Search over 12 crystals that contain hydrogen for a volume per atom of 7.7 Å³ within 0.6 Å³. Method: r2SCAN+rVV10 in the unnamed plane-wave code, one candidate per run.

Known mean atomic mass of each candidate:

| candidate | structure | mean atomic mass (u) |
|---|---|---|
| NbH2 | CdI2 type | 31.6 |
| ScAlH6 | R-3 | 9.7 |
| BaTeH6 | Fm-3m | 33.9 |
| NaH | P6_3mc | 12.0 |
| CsAsH4 | P4/mmm | 35.3 |
| ScTlH6 | Pm-3 | 31.9 |
| NaH | rock salt | 12.0 |
| SnH2 | rutile | 40.2 |
| CsH | rock salt | 67.0 |
| K2AuH3 | P-3m1 | 46.4 |
| InSbH6 | Amm2 | 30.3 |
| BaAlSiH | P3m1 | 48.4 |

The choice is guided by earlier results for crystals that contain hydrogen: a higher mean atomic mass mostly means a larger volume per atom.

For NaH (P6_3mc), tried first, the volume per atom comes out at 17.3 Å³. Too high. Next is ScAlH6, whose mean atomic mass is lower (9.7 u). Result: 7.2 Å³. This crystal is therefore the answer, found after two runs.